Searching among crystals of space group P2/c for a crystal with a chosen band gap

This search looks among 12 crystals of space group P2/c for a band gap of 2.33 eV within 0.20 eV. Each candidate is calculated in turn with PBEsol in the unnamed code.

Earlier calculations already provide formation energy for all candidates, summarised in this table.

```
candidate,formation energy (eV/atom)
TaGaO4,-2.50
NiWO4,-1.71
LaTaO4,-3.30
NbNiO4,-1.85
TaAlO4,-2.99
TaInO4,-2.41
CaCuAuSn2,-0.43
MnWO4,-1.98
LuTaO4,-3.29
MgWO4,-2.50
InAg2Sn,0.01
NbBiO4,-2.18
```

For crystals of space group P2/c, earlier results indicate that band gap mostly falls where formation energy is higher. The search uses this to pick candidates. Starting with InAg2Sn, the calculation gives 0.00 eV. Since the result is too low, NiWO4 is chosen next for its lower formation energy of −1.71 eV/atom, and it gives 0.37 eV. Too low. Next is TaAlO4, whose formation energy of −2.99 eV/atom is lower, with a result of 3.69 eV. Too high. Next is NbBiO4, whose formation energy of −2.18 eV/atom is higher, with a result of 2.23 eV. The search is complete after four runs, since this crystal meets the target.